The task is to find out at which pressure the volume per atom of Zr3TiS8 (Amm2) equals 19.553 Å³, within 0.050 Å³, using calculations with PBE in VASP 6.6.1. The available settings are 0, 1.5, 3 and 4.5 GPa, and runs can only be done at these values.

We start at 0 GPa and get 20.191 Å³.
The value so far is too high. Since pressure lowers the volume per atom, the next run uses 3 GPa, and it gives 19.554 Å³.
This falls within the tolerance, so the search is finished.